## Finding the biaxial strain in the (001) plane that gives GeBiSbTe4 (C2/m) the wanted strain normal to the plane

At what biaxial strain in the (001) plane does the strain normal to the plane of GeBiSbTe4 (C2/m) come to -2.3 %, within 0.3 %? This is settled by calculations with UPET 0.3.1 using PET-OMat-S. It should be kept in mind that the available settings are limited to -2, -1, +1 and +2 %.

The first run, at +1 %, gives -1.1 %. The result so far was too high, and since a crystal that is stretched in a plane usually gets thinner across it, the next run used +2 %, which gave -2.5 %. The result is therefore close enough to the target, and the search concluded after two runs.